At which share of Al replaced by Ti does the volume per atom of Al2O3 (R-3c) come to 10.194 Å³, within 0.090 Å³? This is answered with calculations using MACE-MPA-0 in MACE. The choice is limited to 0, 25, 50, 75 and 100 %, because runs were possible only at these settings.

Starting at 25 % gives a value of 9.171 Å³. This lies below the target. To find out which way to go, a second run is made at 0 %, and it gives 8.737 Å³.

A straight line through the last two runs reaches the target at about 84 %. The nearest available setting is 75 %, which gives 10.157 Å³. The result lies close enough to 10.194 Å³ to count as a match, and the search stopped here.